Goal: a maximum zone-centre phonon frequency without LO shift of 356.4 cm⁻¹, with a tolerance of 20.0 cm⁻¹. Candidates: 13 crystals that contain zirconium. Method: PBEsol in the unnamed plane-wave code, one crystal per run.

Earlier calculations give the volume per atom of each candidate:

| candidate | structure | volume per atom (Å³) |
|---|---|---|
| ZrWN | P3m1 | 13.707 |
| Ba2ZrTiO6 | P4mm | 13.601 |
| Zr3Al3Cu2Pd | P-62m | 16.578 |
| Zr3CN | R3m | 14.714 |
| ZrHf3O8 | P-42m | 10.988 |
| ZrTiC2 | R-3m | 11.324 |
| Zr3HfN4 | C2/m | 11.697 |
| Zr2HfAlN4 | I-4m2 | 11.052 |
| ZrTiSe4 | P2/c | 23.346 |
| ZrNbPb2O6 | P4/mmm | 13.701 |
| ZrO2 | P2_1/c | 11.626 |
| ZrGeO4 | I4_1/a | 10.400 |
| ZrS2 | Fd-3m | 22.738 |

Earlier results for crystals that contain zirconium show that a larger volume per atom mostly goes with a lower maximum zone-centre phonon frequency without LO shift. This guides the choice.

ZrGeO4 comes first, with a maximum zone-centre phonon frequency without LO shift of 765.7 cm⁻¹. To bring the value down, the next candidate has a larger volume per atom: ZrS2 (22.738 Å³). It returns 327.5 cm⁻¹. Too low. A crystal with a smaller volume per atom comes next: Zr3CN, at 14.714 Å³. It gives 562.8 cm⁻¹. Too high. A crystal with a larger volume per atom comes next: Zr3Al3Cu2Pd, at 16.578 Å³. It gives 347.8 cm⁻¹. That matches 356.4 cm⁻¹ within the tolerance, so this is the crystal.